Which of 9 crystals of four elements has an effective electron mass of 0.727 mₑ, within 0.030 mₑ? The effective electron mass is calculated for one candidate at a time with GLLB-SC in GPAW 26.7.0. The calculations start from structures that were relaxed earlier with PBE+D3(BJ).

The following table gives the minimum direct gap of the candidates, as obtained in earlier calculations.

```
candidate          minimum direct gap (eV)
SrZrBr2O2 (P4mm)                      4.81
Bi2Te2ICl (P3m1)                      1.85
Sb2Te2ICl (P3m1)                      1.14
As2Te2ICl (P3m1)                      1.28
Ba2SnPbF8 (P4mm)                      5.64
W2Mo2TeSe7 (P3m1)                     1.58
WMo3Se5S3 (P3m1)                      1.60
Sb2IBrO2 (P4mm)                       2.77
ScBiTeSe2 (R3m)                       2.34
```

Among crystals of four elements, a larger minimum direct gap has mostly gone with a larger effective electron mass in earlier results. This trend guides the choice of candidates. The search begins with Bi2Te2ICl, which gives 0.257 mₑ. Since the value is too low, a candidate with a larger minimum direct gap is chosen next. This is SrZrBr2O2, whose minimum direct gap is 4.81 eV, and its result is 1.110 mₑ. The result is above the target. The search therefore moves to a crystal with a smaller minimum direct gap, Sb2IBrO2 (2.77 eV), which gives 0.381 mₑ. The search over three runs did not find the crystal it was looking for. Based on the guiding rule and the values obtained, its minimum direct gap should lie between 2.77 eV and 4.81 eV. No untried candidate falls in this window. The value closest to the aim was 0.381 mₑ, for Sb2IBrO2.